Which crystal has a density of 3.38 g/cm³, within 0.20 g/cm³? There are 13 crystals of space group Cmcm to choose from. We calculate the density for one at a time, with PBEsol in VASP. The table lists the known mean atomic mass of each candidate.

| candidate | mean atomic mass (u) |
|---|---|
| Na2FeO4 | 23.69 |
| AlNiRu | 62.25 |
| NaCoF3 | 27.78 |
| CrCoO4 | 29.15 |
| YGe | 80.77 |
| MgCrO4 | 23.38 |
| Sn3Se2S | 91.02 |
| ZrCdH3 | 41.33 |
| Ca4SbPO | 47.01 |
| ZrGe2 | 78.83 |
| Y3FeB7 | 36.20 |
| BaCdSO | 74.45 |
| BaBiIO2 | 101.04 |

Among crystals of space group Cmcm, a higher mean atomic mass mostly goes with a higher density. This is known from earlier results, and it guides our choice.

The first candidate is Sn3Se2S. Its density comes out as 5.92 g/cm³.

The result lies above the target. So we turn to ZrCdH3, which has a lower mean atomic mass of 41.33 u. Its value is 6.21 g/cm³.

For ZrCdH3 the value moved the wrong way. The rule of thumb fails here. The mean atomic mass alone does not decide the result. We continue. We are too high. A crystal with a lower mean atomic mass should help. MgCrO4 has 23.38 u and gives 3.21 g/cm³.

This crystal is the one we were looking for.